# The thickness of a film with (0001) faces at which LiNbO3 (R-3) attains a prescribed band gap

At which thickness of a film with (0001) faces does the band gap of LiNbO3 (R-3) come to 4.091 eV, within a tolerance of 0.005 eV? Calculations with PBE+D2, carried out in Quantum ESPRESSO 7.5, are used to answer this. The calculations were performed on crystal structures that had first been relaxed with PBEsol. Runs were possible at 4.7, 9.5, 14.2 and 18.9 Å only, and the discussion below is confined to these settings.

At 4.7 Å, the initial calculation yields a value of 4.127 eV. An extreme setting was chosen for the first run, and the result exceeds the target. Consequently the search is confined to one side of the range. The next run, at 14.2 Å, returns 4.026 eV.

The target therefore lies between the results at 4.7 Å and 14.2 Å, so the next calculation is made at 9.5 Å, between these two settings. It gives 4.088 eV. The deviation from the target is within the tolerance. The search is accordingly complete after three runs.